Screening crystals that contain aluminium for a target maximum instantaneous d-shell moment

We screen 12 crystals that contain aluminium for a maximum instantaneous d-shell moment of 3.5 μB, within 0.1 μB, calculating one candidate after another with PBEsol+DMFT in w2dynamics. Before the calculations, each structure was relaxed with r2SCAN. The calculations assume a paramagnet at 600 K. The table lists the maximum lasting d-shell moment of the candidates, taken from earlier calculations.

```
candidate,structure,max. lasting moment of a d shell (μB)
Nb3Al,Pm-3n,0.19
TiTa2AlC2,P6_3/mmc,0.00
V2AlN,P6_3/mmc,0.20
NbAl,P4/mmm,0.09
V6AlSn,Pm-3,0.44
MnAlCu2,Heusler,3.34
Al3Ni,Pmmm,0.05
TiAlMo2C2,P6_3/mmc,0.11
AlCoGe,half-Heusler,0.14
Al2W5Mo,P-4m2,0.03
MnAlRe,I4mm,0.25
Mn2AlAgO4,I-42m,4.82
```

For crystals that contain aluminium, earlier results show maximum lasting d-shell moments and maximum instantaneous d-shell moments rising together in most cases, and the choice of candidates follows this. The maximum instantaneous d-shell moment of V2AlN, the first candidate, comes out as 1.8 μB. This is too low, so a crystal with a larger maximum lasting d-shell moment is next: MnAlCu2, at 3.34 μB. It gives 3.5 μB. The result is within tolerance, and the search ends with this crystal after two runs.